Selection of crystals that contain gallium by effective electron mass

The target is an effective electron mass of 0.21 mₑ, with a tolerance of 0.02 mₑ. The candidates are 8 crystals that contain gallium. The effective electron mass comes from RPBE+D3 calculations in GPAW, one crystal at a time. The crystal structures had been relaxed with PBE+D3(BJ) before these calculations. For each candidate, the minimum direct gap is known from earlier calculations. The values follow.

```
candidate    structure  minimum direct gap (eV)
GaSbI3Cl3           P3                      2.0
Ga8SeS7           P3m1                      1.7
GaBAsN           P-6m2                      0.7
AlGa5N6          P-6m2                      1.9
GaInSe2           C2/m                      0.9
Ga8Se5S3          P3m1                      1.2
Ga4In4Se5S3       P3m1                      0.7
Ga2In2TeSe3       P3m1                      0.3
```

Within crystals that contain gallium, the effective electron mass is mostly larger where the minimum direct gap is larger. Earlier results show this trend. It guides which candidate comes next.

1. First candidate: GaSbI3Cl3, with an effective electron mass of 0.83 mₑ.
2. Too high. GaBAsN is chosen next for its smaller minimum direct gap of 0.7 eV. The result is 0.17 mₑ.
3. The last two points, joined by a straight line, reach the target near a minimum direct gap of 0.8 eV. GaInSe2 is the nearest candidate left (0.9 eV). It gives 0.19 mₑ.

That is close enough to 0.21 mₑ. This crystal is the one looked for.